To find at which biaxial strain in the (100) plane the density of YNbO4 (I-4m2) comes to 4.61 g/cm³, within 0.01 g/cm³, we ran calculations with PBEsol in VASP. Only the settings -1.2, 0, +1.2 and +2.4 % can be used for the calculations.

The first run, at +2.4 %, gives 4.54 g/cm³.

With the result too low, the choice of the next setting follows from the fact that stretching a crystal usually lowers its density. Running 0 % gives 4.68 g/cm³.

Drawing a straight line through the last two results gives about +1.2 % for the target. The closest setting that can be run is +1.2 %. It gives 4.61 g/cm³.

This meets the tolerance, and no further runs are needed.